### Finding the biaxial strain in the (010) plane that gives In3Au4Sn (Pmm2) the wanted mean nearest-neighbour distance

This memo describes a search for the biaxial strain in the (010) plane at which In3Au4Sn (Pmm2) has a mean nearest-neighbour distance of 2.780 Å, within 0.004 Å. Each run is a calculation with PBE in VASP 6.6.1. Calculations can be run only at the following settings: -3, -1.5, 0, +1.5 and +3 %.

The first run, at 0 %, gives 2.835 Å.
So far the result is too high. It is known that stretching a crystal usually moves its atoms apart, and this points to -3 % as the next setting. That run gives 2.780 Å.
That is within the accepted range of the target, so the search finishes here.